Target: a density of 11.58 g/cm³ for Hg (P6/mmm), within 0.01 g/cm³. Setting: strain along [0001] under uniaxial stress. Method: PBE+D3 in CP2K 2026.2. For this, the options are -1.6, -0.8, 0, +0.8 and +1.6 %, with nothing outside that list.

At 0 %, the first result is 11.72 g/cm³. So far the result is too high, and stretching a crystal usually lowers its density. That points to +1.6 %, and the run there gives 11.58 g/cm³. That is within tolerance of the target, so the search stops here after two runs.